Finding the crystal among crystals that contain gallium with the wanted effective hole mass

Among 12 crystals that contain gallium, we are looking for an effective hole mass of 0.317 mₑ, within 0.008 mₑ, calculating one candidate after another with PBEsol+D3 in SIESTA. For each candidate, the minimum direct gap is known from calculations done before. The values are:

| candidate | structure | minimum direct gap (eV) |
|---|---|---|
| Ga5Sb4P | I-4 | 0.335 |
| GaIn3Se3S | P3m1 | 0.330 |
| Ga3AlAs4 | I-42m | 0.898 |
| AlGa4As4P | Cm | 1.081 |
| LiGaTe2 | I-42d | 1.791 |
| AlGaCu2Te4 | I-4 | 0.855 |
| GaAlP2 | P3m1 | 1.635 |
| Al2GaAs3 | I-4m2 | 1.355 |
| Ga2In2Se3S | P3m1 | 0.380 |
| Ga6SbAs2P3 | Cm | 0.463 |
| GaCuTe2 | I-42d | 0.483 |
| AlGa2As3 | P3m1 | 0.872 |

We lean on earlier results for crystals that contain gallium, in which a larger minimum direct gap mostly goes together with a larger effective hole mass. Our first calculation, for Ga5Sb4P, gives 0.055 mₑ. Since we fell short, the next candidate is LiGaTe2, whose minimum direct gap is larger at 1.791 eV. It comes out at 0.312 mₑ. This is the one we were looking for, found after two runs.